# A search over the share of Si replaced by Ge for a target volume per atom of Si (diamond)

Calculations with r2SCAN in GPAW are used to find a share of Si replaced by Ge for Si (diamond). At that setting, the volume per atom should equal 20.84 Å³ within 0.10 Å³. The choice of setting is limited. A run can be made at 0, 25, 62.5, 87.5 and 100 % only.

At 0 %, the starting point, the value is 20.23 Å³. The value from the first run is too low. That run used the outermost setting, so nothing lies further in that direction. We therefore turn to 62.5 %, and obtain 21.81 Å³. A straight line through the last two runs reaches the target at about 24 %. The nearest available setting is 25 %. It gives 20.82 Å³. That value falls within the tolerance, and the search stops here.